The task: find the strain along [010] under uniaxial stress at which WMoTe4 (C2/m) has a density of 8.543 g/cm³, to within 0.008 g/cm³. We compute with rev-vdW-DF2 in VASP. Only 0, +1.2, +2.4 and +3.6 % are available as settings for the runs.

We begin with 0 %. The result is 8.606 g/cm³.
The current result is too high. We use the fact that stretching a crystal usually lowers its density and choose +1.2 % as the next setting. This run gives 8.546 g/cm³.
This matches the target 8.543 g/cm³ within the tolerance, so no further run is needed. The search uses two runs.